## Selecting one of the crystals of space group Cm by its formation energy

We looked for a crystal with a formation energy of −0.287 eV/atom, within 0.040 eV/atom, among 12 crystals of space group Cm. Each candidate was calculated in turn with PET-MAD-S 1.6+D3(BJ) in UPET 0.3.1.

The volume per atom of each candidate was known from earlier calculations and is listed in the following table.

| candidate | volume per atom (Å³) |
|---|---|
| AlGaSe3 | 22.162 |
| AlGaInBP4 | 18.932 |
| InAlN2 | 12.684 |
| AlIn2BP4 | 20.275 |
| TiPt2Se4S2 | 20.826 |
| Sc4AlGaIn2N8 | 10.848 |
| WMoSeS3 | 18.531 |
| GaCuBr2Cl2 | 22.564 |
| Sc4AlIn3N8 | 11.251 |
| AlIn2AsP2 | 24.368 |
| Bi5SbTe9 | 34.686 |
| W3Se2S4 | 18.700 |

In choosing among the candidates, use was made of earlier results for crystals of space group Cm: those with a larger volume per atom had mostly shown a higher formation energy.

The first crystal calculated was AlGaSe3. Its formation energy came out at −0.763 eV/atom. Too low a value led to Bi5SbTe9, whose volume per atom of 34.686 Å³ was larger. The calculation gave −0.268 eV/atom. This crystal matched the target, and the search was complete after two runs.